# Finding the biaxial strain in the (11-20) plane that gives MoSe2 (P6_3/mmc) a chosen density

This search uses rev-vdW-DF2 in Quantum ESPRESSO to find the biaxial strain in the (11-20) plane at which MoSe2 (P6_3/mmc) reaches a density of 6.741 g/cm³ within 0.010 g/cm³. The calculations can only be run at the following settings: 0, +0.8, +1.6 and +2.4 %.

A first run at 0 % returns 6.835 g/cm³.
The result so far is too high. Since stretching a crystal usually lowers its density, the next setting should lie on the side that corrects this, so we ran +0.8 %, which gave 6.744 g/cm³.
The value is within the tolerance, which completes the search after two runs.